### Crystal selection by density among crystals that contain fluorine

This search determines which of 12 crystals that contain fluorine reaches a density of 6.5 g/cm³ within 0.3 g/cm³. The density is obtained with r2SCAN+D3(BJ) in GPAW 26.7.0, for one candidate per run.

Known values of mean atomic mass for all candidates:

| candidate | structure | mean atomic mass (u) |
|---|---|---|
| TiCl2F2 | Cmmm | 31 |
| Na4HF3 | Pm-3m | 19 |
| K2SiF6 | Fm-3m | 24 |
| RbBe2BO3F2 | R32 | 22 |
| AlF3 | ReO3 type | 21 |
| Na2HF | P4/mmm | 16 |
| HgF | rock salt | 110 |
| LiBe2BO3F2 | R32 | 14 |
| BaCuSF | P4/nmm | 63 |
| AuF | I4/mmm | 108 |
| SnF4 | I4/mmm | 39 |
| Na4H3F | Pm-3m | 14 |

Earlier results for crystals that contain fluorine show that those with a higher mean atomic mass mostly have a higher density. This guides the choice of candidates.

1. The first candidate is Na2HF. Its density is 2.2 g/cm³.
2. Below target. Selecting a higher mean atomic mass: BaCuSF, mean atomic mass 63 u, result 5.6 g/cm³.
3. The value is too low. AuF, with its higher mean atomic mass of 108 u, is calculated next and yields 11.4 g/cm³.

The search ends here without a candidate. According to the rule that guided it and the values computed so far, the wanted crystal would have a mean atomic mass from 63 u to 108 u, and none of the candidates not yet computed lies in that interval. Of the crystals computed, BaCuSF came closest, at 5.6 g/cm³.